**Target band gap of GaAlSb2 (I-42d): determination of the thickness of a film with (110) faces**

The thickness of a film with (110) faces is sought at which GaAlSb2 (I-42d) has a band gap of 0.94 eV within 0.02 eV. Each run is an r2SCAN calculation in the unnamed code. The accessible settings are limited to 4.3, 8.7, 13 and 17.4 Å.

First run: 17.4 Å, with 0.87 eV. The first run sat at one end of the settings and fell short of the target. Only one side is left to search, so 13 Å comes next, with 0.89 eV. Not far enough yet. Continuing to 8.7 Å gives 0.94 eV. The target 0.94 eV is met within the tolerance, which ends the search after three runs.